The question is which of 11 crystals of space group P6/mmm has an elastic constant C11 of 404.3 GPa, within 20.0 GPa. The elastic constant C11 is calculated one candidate at a time with r2SCAN in the unnamed plane-wave code.

Earlier calculations give the mean nearest-neighbour distance for every candidate. The following table lists them.

| candidate | mean nearest-neighbour distance (Å) |
|---|---|
| TaB2 | 2.000 |
| CaPd5 | 2.729 |
| Ti | 2.700 |
| Hf | 2.944 |
| NbB2 | 2.008 |
| TiB2 | 1.956 |
| ZrNbB4 | 2.037 |
| LaRu3B2 | 2.345 |
| HfB2 | 2.044 |
| VB2 | 1.912 |
| MoB2 | 1.964 |

The choice of candidates follows a trend seen in earlier results for crystals of space group P6/mmm. In these, a larger mean nearest-neighbour distance usually comes with a lower elastic constant C11.

We start with Ti. The calculation gives 210.4 GPa.

The result falls short of the target. So we choose LaRu3B2, whose mean nearest-neighbour distance is smaller at 2.345 Å. Its result is 368.0 GPa.

This is too low. A crystal with a smaller mean nearest-neighbour distance is next: HfB2, with 2.044 Å. It gives 621.2 GPa.

The search ends here without a match. The results so far and the search rule place the wanted crystal at a mean nearest-neighbour distance between 2.044 Å and 2.345 Å. None of the untried candidates has a mean nearest-neighbour distance in that range. The closest result was that of LaRu3B2, at 368.0 GPa.